A maximum zone-centre phonon frequency without LO shift of 191 cm⁻¹, to within 10 cm⁻¹, is the aim of a search among 12 crystals of three elements. Candidates are calculated one at a time with PBE in VASP. Values of the volume per atom, obtained in earlier calculations, are given for each candidate in the following table.

| candidate | structure | volume per atom (Å³) |
|---|---|---|
| KNaO | half-Heusler | 19.009 |
| PdPtSi2 | Pmc2_1 | 15.218 |
| Ca3GeAs | Pm-3m | 33.340 |
| La3InN | Pm-3m | 27.138 |
| TaWSi2 | P-6m2 | 15.599 |
| Zn2TeSe | P3m1 | 26.558 |
| GaIn3N4 | Pm | 14.944 |
| Nb2SiN | P4/mmm | 14.009 |
| HfWO4 | Cmmm | 12.177 |
| Ba2TiO4 | I4/mmm | 15.789 |
| Ga4AsP3 | Amm2 | 21.531 |
| GaNi2As | Pmc2_1 | 13.839 |

The choice is guided by earlier results for crystals of three elements, in which those with a larger volume per atom mostly have a lower maximum zone-centre phonon frequency without LO shift.

TaWSi2 is calculated first and yields 417 cm⁻¹. Too high a value is obtained, so the search moves to a larger volume per atom. For Zn2TeSe, with 26.558 Å³, the result is 197 cm⁻¹. The target is met by this crystal, so no further candidates are examined.